The question here is which biaxial strain in the (111) plane gives SrTiO3 (cubic perovskite) a mean nearest-neighbour distance of 2.1298 Å, within 0.0010 Å. It is answered by a series of rigid-ion Morse calculations in LAMMPS 22 Jul 2025. Calculations are available only at the settings -0.75, 0, +0.75 and +1.5 %.

The first run, at 0 %, gives 2.1238 Å. The value so far is too low. Since stretching a crystal usually moves its atoms apart, the next run used +0.75 %, which gave 2.1297 Å. Since this value is within the tolerance of the target value, no further runs are needed.